### The biaxial strain in the (111) plane at which LaAlO3 (cubic perovskite) reaches a target minimum optical phonon frequency

The minimum optical phonon frequency of LaAlO3 (cubic perovskite) is calculated at several values of biaxial strain in the (111) plane with PET-MAD-S 1.6 in UPET 0.3.1, until it reaches 57.8 cm⁻¹ to within 5.0 cm⁻¹. Results can only be obtained for 0, +1.5, +3 and +4.5 %.

At 0 %, the first calculation gives 154.1 cm⁻¹. With the first result too high at an end of the range, only one side of the settings was left to try. Setting +1.5 % came next and yielded 127.8 cm⁻¹.

A linear estimate from the last two runs puts the target at roughly +5.5 %. The closest setting available is +4.5 %, and it gives 58.7 cm⁻¹. As this is within the tolerance around the target, the search ends.